Which of the crystals that contain silicon has the wanted formation energy

The task is to find, among 9 crystals that contain silicon, a crystal whose formation energy is -0.68 eV/atom to within 0.09 eV/atom. The formation energy is computed with PBE+U in VASP 6.6.1, one crystal after another. The table below lists the volume per atom for each candidate, taken from earlier calculations.

```
candidate  structure  volume per atom (Å³)
K3VSi2O7        Cmcm                  14.3
LiVSiO4         Cmcm                  10.1
CaVSi2O7        Cmcm                  12.3
CoAgSi2O6       C2/c                  11.7
K2NiSi2O6       Fdd2                  15.2
K4MnSi2O7        P-1                  17.8
TlFeSiO4       P2_13                  18.2
Eu3Zn4Si4       Immm                  21.1
Gd5SiGe2        Cmcm                  26.2
```

Previous results for crystals that contain silicon indicate that the formation energy is mostly higher when the volume per atom is larger. That helps us choose among the candidates.

1. The first calculation, for TlFeSiO4, gives -2.21 eV/atom.
2. As the value falls short of the target, the next candidate is chosen with a larger volume per atom. This is Gd5SiGe2 (26.2 Å³), which yields -0.71 eV/atom.

So this is the crystal we were looking for.